We search for the pressure at which the minimum direct gap of Hg2TeO3 (Pma2) reaches 2.55 eV within 0.02 eV, computing each run with r2SCAN+D3(BJ) in VASP 6.6.1. The setup permits runs at 0, 0.5, 1, 1.5 and 2 GPa. No intermediate or further settings enter the calculation.

We begin with a run at 1.5 GPa. It gives 2.46 eV. We are below the target and do not yet know the direction, so we probe 2 GPa. The result is 2.37 eV. The last two runs define a line that meets the target at roughly 1.00 GPa. We take the nearest setting, 1 GPa, and get 2.55 eV. That meets the tolerance, so no further run is needed.